### Finding the thickness of a film with (11-20) faces that gives NaFeO2 (R-3m) the work function we want

The question here is simple: which thickness of a film with (11-20) faces gives NaFeO2 (R-3m) a work function of 3.603 eV, to within 0.009 eV? We answer it step by step with LDA calculations in VASP 6.6.1. Runs are possible at 4.3, 5.7, 7.1 and 8.6 Å, and at no other settings in between or beyond these.

Starting at 8.6 Å, we obtain 3.425 eV. As the first run was made at an end of the range and fell short, there is just one direction left to explore. Trying 5.7 Å gives 3.529 eV. That step was in the right direction but fell short, so we continue to 4.3 Å, which gives 3.608 eV. This lies within the tolerance, so the search is finished after three runs.